For ZrO2 (fluorite), which pressure gives a minimum direct gap of 5.663 eV within 0.008 eV? Calculations with HSE06@PBE in GPAW 26.7.0 answer this. The crystal structures were relaxed beforehand with PBE. Results can be obtained only for 0, 2.5, 5, 7.5 and 10 GPa.

First run, at 0 GPa: 5.606 eV. Run one was made at an extreme setting and came out too low. That leaves settings on one side only. 5 GPa is next, with a result of 5.686 eV.

A straight line through the last two runs reaches the target at about 3.6 GPa. The nearest available setting is 2.5 GPa. It gives 5.647 eV. No setting meets the tolerance. The target 5.663 eV lies between the results for 2.5 GPa and 5 GPa, two neighbouring settings. Neither is close enough. The nearest is 2.5 GPa, with 5.647 eV. A straight line between the two results reaches the target at about 3.5 GPa.

All runs are listed below in the order they were made.

```
pressure (GPa),minimum direct gap (eV)
0,5.606
5,5.686
2.5,5.647
```